Runs with PBEsol in VASP are to find the pressure at which the density of GeSn (I-4m2) is 7.231 g/cm³, within 0.030 g/cm³. Settings other than 0, 2, 4 and 6 GPa cannot be run.

Start at 0 GPa, giving 7.034 g/cm³.

Because pressure raises the density and the current value is too low, 4 GPa is tried next. It gives 7.417 g/cm³.

A straight line through the last two results points to about 2.1 GPa. 2 GPa is the nearest setting and gives 7.234 g/cm³.

This is within tolerance, and the search ends after three runs.